The question is which of 14 crystals that contain magnesium has an elastic constant C11 of 130.54 GPa, within 8.00 GPa. We calculate the elastic constant C11 with PET-OMAD-S in UPET, one candidate at a time. For each candidate, the mean nearest-neighbour distance is known from previous calculations, as listed below.

| candidate | structure | mean nearest-neighbour distance (Å) |
|---|---|---|
| Mg3ZnSe4 | P3m1 | 2.518 |
| MgZn2N2 | P-3m1 | 2.081 |
| Mg2CdBiCl3 | P4/mmm | 2.765 |
| MgH2 | rutile | 1.925 |
| MgHgSe2 | R3m | 2.595 |
| Na4MgCu | I422 | 3.049 |
| Li2MgSb | P4/mmm | 2.986 |
| MgHgS2 | P-4m2 | 2.470 |
| MgCO3 | R-3c | 1.452 |
| Mg6GaSb | P-6m2 | 3.070 |
| MgZnCdSe3 | P3m1 | 2.514 |
| MgAg6Cl8 | Fm-3m | 2.620 |
| MgCd2TeS2 | P3m1 | 2.556 |
| Na2Mg5Sn3 | I4/mmm | 2.977 |

For crystals that contain magnesium, previous results suggest that the mean nearest-neighbour distance and the elastic constant C11 tend to move in opposite directions: a larger mean nearest-neighbour distance mostly means a lower elastic constant C11. The search makes use of this.

The first candidate is MgHgSe2, and its elastic constant C11 comes out as 70.16 GPa. The target lies higher, so we went to a crystal with a smaller mean nearest-neighbour distance: MgZn2N2, at 2.081 Å, which gives 254.12 GPa. The last two results define a straight line that reaches the target at a mean nearest-neighbour distance of about 2.426 Å. Among those left, MgHgS2 is closest (2.470 Å), and its result is 85.66 GPa. After three runs, we stop here without a suitable crystal. To meet the target of 130.54 GPa, the mean nearest-neighbour distance should lie between 2.081 Å and 2.470 Å, as both our results and the search rule indicate. No remaining candidate has mean nearest-neighbour distance in that interval. The closest we came was MgHgS2, with 85.66 GPa.